Calculations with Tersoff in LAMMPS 22 Jul 2025 show at which share of Si replaced by Ge the transverse speed of sound of Si (diamond) comes to 3.3 km/s, within 0.1 km/s. The available settings are 0, 25, 62.5, 75 and 100 %. No others can be used.

At 62.5 %, the first run yields 3.6 km/s.
This lies above the target. To learn which way to go, a second run follows at 0 %. It yields 4.7 km/s.
By a linear estimate from the last two runs, the target lies near 80 %. The closest setting is 75 %. Its result is 3.5 km/s.
The step helped but was too small. Going on to 100 % gives 3.3 km/s.
This is within the tolerance, and the search ends.